Search for MoS2 (single layer): at what strain along the line at right angles to a shortest lattice vector under uniaxial stress is the minimum direct gap equal to 1.73 eV, within 0.01 eV? Each run is a PBEsol calculation in FLEUR MaX-R8.1. Runs are available only at -1.6, -0.8, 0, +0.8 and +1.6 %.

Starting at 0 % gives 1.81 eV. That is too high. One run does not show which way to go. A second run is made at +0.8 %. It gives 1.77 eV. A straight line through the two latest runs meets the target at about +1.60 %. At +1.6 %, the nearest setting, the run gives 1.73 eV. This meets the target of 1.73 eV. No further runs.

Each run from the text above is listed here in the order it was done.

| strain (%) | minimum direct gap (eV) |
|---|---|
| 0 | 1.81 |
| 0.8 | 1.77 |
| 1.6 | 1.73 |